The aim is to find the biaxial strain in the (010) plane at which NaCuH2S2 (Pccm) has a volume per atom of 17.037 Å³, to within 0.020 Å³. Calculations were carried out with PBE in VASP. The available settings are limited to -1, -0.5, 0, +0.5 and +1 %.

A first calculation at 0 % gives a value of 17.129 Å³. So far the value is too high. It is known that stretching a crystal usually gives it more volume. The search therefore continues with −1 %, and the result is 16.950 Å³.

According to a straight line through the last two values, the target should be met at roughly −0.51 %. The run at −0.5 %, the nearest setting available, gives 17.036 Å³. This value meets the target within the tolerance, and the search is therefore complete.

All of the runs discussed so far are collected in the table below, in chronological order.

| strain (%) | volume per atom (Å³) |
|---|---|
| 0 | 17.129 |
| −1 | 16.950 |
| −0.5 | 17.036 |